The question is this. At which thickness of a film with (11-20) faces does the electron affinity of InN (wurtzite) reach 4.948 eV, within 0.008 eV? We answer it with calculations using PBE in the unnamed code. Runs can only be made at 5.4, 7.2, 9 and 10.7 Å.

At 7.2 Å, the starting point, the value comes out as 4.818 eV. That is too low. One run does not show which way to go, so a second run follows at 10.7 Å. It gives 4.972 eV.

The target lies between the results at 7.2 Å and at 10.7 Å. So the next run is at 9 Å, between the two. It gives 4.945 eV. We are now within the tolerance, and the search is complete.